For CuPd (CsCl type), the pressure is to be found at which the density comes to 11.176 g/cm³, with a tolerance of 0.030 g/cm³. The runs are done with PBEsol in VASP 6.6.1. Runs can be performed at the following settings only: 0, 3, 6 and 12 GPa.

The first run is made at 0 GPa, and 10.859 g/cm³ is obtained. Because pressure raises the density, a value that is too low indicates on which side the next setting should lie. The setting 6 GPa was taken and yielded 11.189 g/cm³. This result is accepted, as it falls within the tolerance of the target. The search required two runs. Interpolation between the runs places exactly 11.176 g/cm³ at about 5.76 GPa.